Target density of states near the Fermi level: 0.712 states/eV per atom, within 0.030 states/eV per atom. Candidates: 9 crystals of space group P-4m2. Calculated one by one, r2SCAN, VASP.

Known from earlier runs: the volume per atom of each candidate. See the table.

\begin{tabular}{lr}
\hline
candidate & volume per atom (Å³) \\
\hline
Co3Ni3PtW & 11.9 \\
TaCo3Ru3Mo & 13.0 \\
B2SbN & 12.0 \\
SiSn2Pb & 32.4 \\
TaIr2Mo5 & 15.7 \\
SiGe2Pb & 26.0 \\
Li2CrSe2 & 21.1 \\
AlInSb2N4 & 15.5 \\
Li3MgIn4 & 21.1 \\
\hline
\end{tabular}

We pick using a trend seen before in crystals of space group P-4m2. Those with a larger volume per atom mostly have a lower density of states near the Fermi level. The trend is not assumed beyond crystals of space group P-4m2.

Started with SiGe2Pb. Got 0.056 states/eV per atom.

This is below the target, so a crystal with a smaller volume per atom is next: B2SbN, with 12.0 Å³. It gives 0.346 states/eV per atom.

Under target, so smaller volume per atom next. Candidate Co3Ni3PtW, volume per atom 11.9 Å³. Result: 0.782 states/eV per atom.

Search stopped. The results so far and the search rule say the wanted crystal should have a volume per atom between 11.9 Å³ and 12.0 Å³. No untried candidate falls in that range. Closest result: Co3Ni3PtW, with 0.782 states/eV per atom.